Among films that contain sodium, one crystal with the wanted ionisation energy

Here, 12 films that contain sodium are candidates for an ionisation energy of 4.67 eV, with a tolerance of 0.10 eV. Their ionisation energies are calculated singly with LAK, run in VASP, until one fits. Before these calculations, the structures were relaxed with a different method, PBE. For each candidate, the band gap is already known from previous calculations:

\begin{tabular}{lrrr}
\hline
candidate & crystal structure & film & band gap (eV) \\
\hline
Na3BrCl2(11-20) & P-6m2 & 8.0 Å & 4.89 \\
Na2LiF3(10-10) & P-3m1 & 11.0 Å & 5.86 \\
NaYbS2(11-20) & R-3m & 7.8 Å & 3.16 \\
NaLaO2(110) & I4\_1/amd & 10.2 Å & 2.25 \\
Na2HgO2(110) & – & 7 Å, Hg at the surface & 2.36 \\
NaCl(110) & – & 8 Å, Na at the surface & 5.06 \\
NaLiCl2(110) & – & 8 Å, Li at the surface & 5.26 \\
NaAgCl2(110) & – & 8 Å, Ag at the surface & 2.77 \\
Na6HgPb2O6(110) & – & 7 Å, Pb at the surface & 1.45 \\
KNaCl2(110) & – & 8 Å, K at the surface & 5.13 \\
NaBiO2(001) & C2/c & 9.6 Å & 2.35 \\
NaBiTeSe(11-20) & R3m & 8.7 Å & 1.66 \\
\hline
\end{tabular}

In films that contain sodium, as earlier calculations show, a larger band gap mostly coincides with a higher ionisation energy. The search takes this tendency as its guide.

The search starts with NaYbS2(11-20), which gives 5.47 eV. With the value above the target, NaBiO2(001) is chosen for its smaller band gap of 2.35 eV. Its result is 4.72 eV. This is the crystal the search was meant to find, and it took two runs to reach it.